## A prescribed mean nearest-neighbour distance for HfBrN (single layer) and the biaxial strain in its plane required to reach it

It is asked at which biaxial strain in its plane the mean nearest-neighbour distance of HfBrN (single layer) reaches 2.352 Å, within 0.001 Å. The question is answered by calculations with PET-OMat-S+D3(BJ) in UPET 0.3.1. The settings open to calculation are restricted to 0, +1, +2 and +3 %.

The first run, at 0 %, gives 2.330 Å. Because the current result is too low and stretching a crystal usually moves its atoms apart, the search proceeds to +2 %. The value found there is 2.346 Å.

If the last two runs are joined by a straight line, the target is reached at about +2.7 %. The nearest setting that can be used is +3 %, where the value is 2.353 Å. With 2.353 Å at +3 %, the target is met, and no further runs are needed.